At which biaxial strain in its plane does CrPSe4 (single layer) have a mean nearest-neighbour distance of 2.294 Å, to within 0.001 Å? We address this with PET-OMat-S calculations in UPET 0.3.1. Calculations could be carried out at 0, +1.5, +3 and +6 % and at no other settings.

The starting point is 0 %. It gives 2.287 Å. The value obtained so far is too low. Since stretching a crystal usually moves its atoms apart, the search moves to +3 %. This run gives 2.298 Å. A straight line through the last two runs reaches the target at about +1.9 %. The nearest available setting is +1.5 %. It gives 2.292 Å. Neither +1.5 % nor +3 % gives a result within the tolerance. Their results lie on opposite sides of the target of 2.294 Å. The closest value is 2.292 Å, from +1.5 %. Linear interpolation between them gives approximately +2.0 %.